Which of 17 crystals of four elements has a band gap of 4.35 eV, within 0.10 eV? Calculations with HSE06@PBE in GPAW 26.7.0 are run for one candidate at a time. The geometries used here come from an earlier relaxation with r2SCAN.

The mean atomic mass of each candidate needs no new calculation. It is given in the table below.

```
candidate    structure  mean atomic mass (u)
La2BeSb2Te       P-6m2                 109.7
LaTaPb2O6         C2/m                  83.0
In2Ag2Te3S          C2                 107.5
Zn2Pb2Se3S          Pm                 101.8
Zn2Hg2SeS3        P3m1                  88.4
KYSn2O6         P4/mmm                  46.1
ZnCdSn4O10        Amm2                  50.8
Sr2TaInO6       P2_1/c                  56.7
Zn2SnTe2Se          Cm                  97.3
K4MgAsP            R3m                  40.9
Zr2SnPbO6         Pmm2                  60.4
ZrHfSn2S8         C222                  63.6
Lu2TaNbO8         Immm                  62.6
MgGeSnO5          Amm2                  37.0
Cs4GeSnCl12       R-3m                  63.8
Al3In2As4P          Cm                  64.1
SrZr2PbO6       P4/mmm                  57.3
```

For crystals of four elements, the band gap has mostly decreased as the mean atomic mass increased in earlier results. The choice of the next candidate follows this pattern.

For the first candidate, Cs4GeSnCl12, the band gap is 3.70 eV.

The value falls short of the target, so the search moves to a lower mean atomic mass. The next candidate, Sr2TaInO6, has 56.7 u. It yields 6.00 eV.

A linear estimate from the last two results places the target near a mean atomic mass of 61.8 u. The closest remaining candidate is Lu2TaNbO8, at 62.6 u. Its result is 4.41 eV.

This crystal meets the target of 4.35 eV within the tolerance. Three runs were needed in total.